**Ga3AlN4 (Pmc2_1): adjusting share of Ga replaced by In to reach a given volume per atom**

I ask at which share of Ga replaced by In the volume per atom of Ga3AlN4 (Pmc2_1) reaches 13.372 Å³, within 0.100 Å³, and answer it with LDA calculations in SIESTA. I can only run calculations at the following settings: 0, 50, 83.3 and 100 %.

I start at 50 % and obtain 12.294 Å³.
That is too low, and one run does not show which way to go, so I make a second run at 83.3 %. It gives 13.310 Å³.
This meets the target of 13.372 Å³ within the tolerance, so no further run is needed.